The aim is a minimum direct gap of 0.744 eV (tolerance 0.009 eV) for SnO2 (rutile), to be reached by adjusting the biaxial strain in the (001) plane. All runs are carried out with Quantum ESPRESSO at the PBEsol level. Runs are limited to the following settings: 0, +0.75, +1.5 and +2.25 %.

A first calculation is made at 0 %, with the result 0.917 eV.

The first run was made at an extreme of the available settings, and the value obtained was too high. Only the settings on one side therefore remain, and +0.75 % is taken next. It gives 0.853 eV.

The last two runs, joined by a straight line, put the target at roughly +2.03 %. The run is made at +2.25 %, the nearest available setting, and gives 0.739 eV.

The target of 0.744 eV is thus reached within the tolerance, and the search ends here.